Calculations with r2SCAN, performed in VASP, are used to find the strain along [0001] under uniaxial stress at which Ga2SbAs (R3m) has a mean nearest-neighbour distance of 2.488 Å, allowing a deviation of 0.002 Å. Calculations are available only at the settings -3, -1.5, 0, +1.5 and +3 %.

The initial run is made at 0 % and gives 2.508 Å.

It is established that stretching a crystal usually moves its atoms apart. Since the value so far is too high, the search moved to -3 %, where the calculation gave 2.488 Å.

This is close enough to the target of 2.488 Å, and the search stops.